At what biaxial strain in the (010) plane does the density of NiSb2 (Pnnm) come to 8.02 g/cm³, within 0.02 g/cm³? Calculations with PET-MAD-S 1.6 in UPET 0.3.1 provide the answer. I could run the calculations only at the following settings: -1.6, -0.8, 0, +0.8 and +1.6 %.

The first run, at 0 %, gave 7.90 g/cm³.

The last result was too low, and because stretching a crystal usually lowers its density, the following run used −0.8 %. It returned 7.98 g/cm³.

The change was in the right direction but too small. A run at −1.6 % gave 8.07 g/cm³.

The search ended without a match. The target of 8.02 g/cm³ falls between the results for the neighbouring settings −1.6 % and −0.8 %, but both lie outside the tolerance. I report −0.8 % as the closest, at 7.98 g/cm³, and linear interpolation places the target near −1.16 %.